Calculations with PET-OMat-S in UPET were used to determine at which strain along [010] under uniaxial stress the uniaxial stress of CoRu3 (Imm2) comes to 5.81 GPa, within 1.00 GPa. Runs are available at -3, -1.5, +1.5 and +3 % and at no other settings, which means the setting in question can only be one of these.

A first calculation at -1.5 % yields -6.64 GPa.

It is known that more stretching needs more tensile stress. With the current value too low, this pointed the search toward +3 %, and the run there gave 12.53 GPa.

A straight line through the last two runs reaches the target at about +1.4 %, so the nearest available setting, +1.5 %, is taken next and gives 6.32 GPa.

That is close enough to 5.81 GPa to fall within the tolerance, and no further runs were needed.